### Selecting among crystals that contain aluminium by bulk modulus

Which of 12 crystals that contain aluminium has a bulk modulus of 83.01 GPa, within 6.00 GPa? Calculations in the unnamed plane-wave code with PBE answer this, one candidate after another.

The table below gives the formation energy for each candidate. These values come from earlier calculations.

| candidate | formation energy (eV/atom) |
|---|---|
| TiAlCu2 (P4/mmm) | -0.187 |
| Al5NiPt2Ru2 (P4mm) | -0.786 |
| Ti2AlN3 (P6_3mc) | -1.274 |
| ScAlGa2N4 (Cm) | -0.715 |
| GaAlSb2 (Pmn2_1) | -0.165 |
| LuSc3Al2Ga2O12 (R3) | -2.904 |
| Al6As3P2N (P31m) | -0.565 |
| Al2Ga2Sb3As (Pm) | -0.207 |
| YAlInN3 (P-3m1) | -0.670 |
| Al3NiPt (P3m1) | -0.793 |
| AlInSbAs (P3m1) | -0.220 |
| Al6BiSb5 (P-4m2) | -0.131 |

Within crystals that contain aluminium, crystals with a higher formation energy mostly show a lower bulk modulus. This comes from earlier results. It guides which candidate we try. The first candidate is YAlInN3. Its bulk modulus comes out at 176.44 GPa. The result is too high. The search moves to a higher formation energy. The next candidate is Al6BiSb5, at -0.131 eV/atom. It yields 47.54 GPa. A linear estimate suggests a formation energy of about -0.279 eV/atom. No remaining candidate is closer to this than AlInSbAs, at -0.220 eV/atom. The calculation gives 48.47 GPa. The value lies below the target. So the next candidate should have a lower formation energy. We take Al6As3P2N, whose formation energy is -0.565 eV/atom. The result is 83.53 GPa. This value is close enough to 83.01 GPa. The search is complete after four runs.